Using PET-OMAD-S in UPET 0.3.1, I calculate the mean nearest-neighbour distance of 15 crystals of three elements one by one until one comes to 1.653 Å, within 0.030 Å.

The mean atomic mass of each candidate is already known and listed below.

```
candidate     structure  mean atomic mass (u)
LaY3Se4           Pm-3m                    90
AgGaS2           Pmn2_1                    60
InB2N3           Cmc2_1                    30
Hf3CN2             P2/m                    96
TiIrSb     half-Heusler                   121
Cu6PtIr3          P-6m2                   115
ScNbSn4            F222                   102
MgSiSe3             R3c                    58
In8CdAu            C222                   123
TiV2Si6            C222                    35
Al6As5P            P3m1                    47
BaNaSi4            P2/m                    45
ScAlSb2             R3m                    79
Sc5Al2P7           C2/m                    35
GeSnPb2           P-4m2                   151
```

I choose the candidates using a trend from earlier results: among crystals of three elements, the mean nearest-neighbour distance is mostly larger where the mean atomic mass is higher.

My first calculation is for ScAlSb2, which gives 2.701 Å. I need a lower value, so I go to a crystal with a lower mean atomic mass. For InB2N3, with 30 u, I get 1.671 Å. So this crystal is the one I wanted, and I stop here.